# Finding the biaxial strain in the (001) plane that gives Zn2SnPb (Pm) the wanted density

Here we search for the biaxial strain in the (001) plane at which the density of Zn2SnPb (Pm) equals 8.369 g/cm³ to within 0.020 g/cm³, using PBE in VASP. Calculations are only available at the following settings: -2, -1, 0, +1 and +2 %.

To begin with, we calculate at +2 % and get 8.059 g/cm³. The value so far is too low. Since stretching a crystal usually lowers its density, the next setting to try is 0 %, which gave 8.195 g/cm³. The linear estimate from the last two runs is about −2.6 %. The nearest setting we can use is −2 %, and it gives 8.360 g/cm³. That is within the tolerance, so the search stops here.